The goal is the strain along [001] under uniaxial stress at which AlGa3O6 (Cm) has a transverse strain of 0.380 %, to within 0.040 %. Each run uses GFN1-xTB in tblite. Calculations can be done for -1.5, -0.75, +0.75 and +1.5 % and for no other setting.

A first calculation at +0.75 % gives −0.194 %. The value so far is too low. Since a crystal that is stretched in one direction usually shrinks across it, the next setting is −0.75 %. It gives 0.197 %.

A linear estimate from the last two points gives about −1.45 %. We run the closest available setting, −1.5 %, and get 0.396 %. This is within the tolerance. The search ends.